The goal is a mean nearest-neighbour distance of 1.961 Å for SiSnC2 (P6_3mc), give or take 0.001 Å. The question is what biaxial strain in the (0001) plane gets there. We use PBE calculations in GPAW to find out. Runs were possible at a fixed set of settings only. These were -2.4, -1.6, -0.8 and 0 %.

The first run is at 0 %. It gives 1.968 Å. The search tries −1.6 % next and gets 1.954 Å. The reason for this choice is simple. The value was too high, and stretching a crystal usually moves its atoms apart. Fitting a straight line to the last two runs gives about −0.80 %. So the next run is at −0.8 %. It gives 1.961 Å. That meets the target of 1.961 Å, so the search is over.

Below is a list of every run, from first to last.

```
strain (%)  mean nearest-neighbour distance (Å)
0                                         1.968
−1.6                                      1.954
−0.8                                      1.961
```